Identifying which of the single layers that contain sulfur meets a set electron affinity

This search looked for a crystal among 10 single layers that contain sulfur whose electron affinity was 5.19 eV to within 0.07 eV. Each candidate was calculated separately with PBEsol in GPAW 26.7.0. Structural relaxation had been done earlier with PBE+D3(BJ), and those structures were used as input.

Earlier calculations had already given band gap for every candidate. These values are listed below.

| candidate | band gap (eV) |
|---|---|
| HfSnS4 | 0.25 |
| MoS2 | 1.78 |
| ScInS3 | 0.67 |
| Pt2Se3S | 0.18 |
| TiSn2S6 | 0.50 |
| ScBiS3 | 2.04 |
| WS2 | 1.97 |
| PtSnS4 | 1.24 |
| ZrHfS4 | 1.01 |
| HfS3 | 0.93 |

Earlier results for single layers that contain sulfur showed that those with a larger band gap mostly had a smaller electron affinity. This guided the choice of candidates.

The first calculation, for ScInS3, gave 5.87 eV.

The result was above the target, so the next candidate had a larger band gap. This was PtSnS4 (1.24 eV), which gave 4.89 eV.

A straight line through the last two results put the target at a band gap of about 1.07 eV. Of the remaining candidates, ZrHfS4 came nearest, with 1.01 eV, and it gave 5.35 eV.

The search ended without a match. Based on the results so far and the rule that guided the search, the wanted crystal was expected to have a band gap between 1.01 eV and 1.24 eV, but none of the untried candidates fell in that range. The closest result was that of ZrHfS4, at 5.35 eV.